Screening crystals of space group P6/mmm that contain boron for a target Grüneisen parameter

The task is to find, among 11 crystals of space group P6/mmm that contain boron, a crystal whose Grüneisen parameter is 0.73, with a tolerance of 0.03. Each candidate is calculated in turn using PET-OMAD-S in UPET.

Earlier calculations give the Debye temperature for every candidate, as set out in the following table.

```
candidate,elastic Debye temperature (K)
AlB2,932.58
Hf3NbB8,685.80
LaRu3B2,404.02
HfTi3B8,949.11
Mg3TiB8,1084.85
Hf3TaB8,648.24
HfTa3B8,623.17
MgSc3B8,1061.55
Hf3TiB8,720.56
YRu3B2,469.94
YB2,745.63
```

For crystals of space group P6/mmm that contain boron, previous results indicate that the Grüneisen parameter is mostly smaller where the Debye temperature is higher. The search makes use of this when choosing the next crystal.

1. Starting with YB2, we obtain a Grüneisen parameter of 1.35.
2. That is too high, so the next candidate is a crystal with a higher Debye temperature: MgSc3B8, whose Debye temperature is 1061.55 K. It gives 1.24.
3. As the result lies above the target, the next choice is Mg3TiB8, with a higher Debye temperature of 1084.85 K. It gives 0.74.

This crystal is therefore the one we were looking for, and no further candidates need checking.